### Tuning the volume per atom of WSi2 (P6_222) through the biaxial strain in the (11-20) plane

We searched for the biaxial strain in the (11-20) plane that gave WSi2 (P6_222) a volume per atom of 13.107 Å³, within 0.040 Å³. The calculations used PBEsol in VASP. The answer had to come from runs at -2, -1, 0, +1 and +2 %. Those were the only settings allowed.

A first run at 0 % came out at 13.324 Å³. Stretching a crystal usually gives it more volume. The value so far was too high, so this fixed the side to search. We ran -2 % and obtained 12.936 Å³.

A straight line through the last two runs reached the target at about -1.1 %. The nearest available setting was -1 %. It gave 13.129 Å³. This was within the tolerance. The search stopped.